We look for the biaxial strain in the (0001) plane that brings the maximum zone-centre phonon frequency without LO shift of InTe (P6_3/mmc) to 209.2 cm⁻¹, allowing a tolerance of 0.5 cm⁻¹. The calculations use PBE+D3(BJ) in VASP. Calculations are available only at -3.6, -2.4, -1.2 and 0 %, so the answer has to be one of these settings.

We begin at 0 % and obtain 202.1 cm⁻¹. Too low at the outermost setting: the remaining candidates all lie on one side. Moving to -1.2 %, we obtain 205.4 cm⁻¹. Fitting a straight line to the last two runs puts the target at about -2.6 %. We take -2.4 %, as close as we can get, and find 209.0 cm⁻¹. Since this is within the tolerance of the target value, the search is complete after three runs.